## Finding the biaxial strain in the (001) plane that gives AlGaIn2N4 (Cm) a chosen density

This search asks which biaxial strain in the (001) plane gives AlGaIn2N4 (Cm) a density of 5.75 g/cm³, with a tolerance of 0.01 g/cm³. The answer comes from a series of calculations with PBE in VASP. Only -1, 0, +1 and +2 % are available as settings for the runs, and any answer must be chosen from among them.

The first run is made at -1 % and gives a value of 5.96 g/cm³. Because the current value is too high, we need to push it the other way. Here a basic physical fact helps: stretching a crystal usually lowers its density. Following it, we choose +1 % and obtain 5.82 g/cm³. If we draw a straight line through the two most recent results, it meets the target near +2.0 %. We therefore run at +2 %, the closest available setting, and get 5.75 g/cm³. This is close enough to 5.75 g/cm³ to count as a match, so no further runs are needed. In total we made three runs.

For reference, here are all of these runs again, in the order they were made.

\begin{tabular}{lr}
\hline
strain (\%) & density (g/cm³) \\
\hline
-1 & 5.96 \\
1 & 5.82 \\
2 & 5.75 \\
\hline
\end{tabular}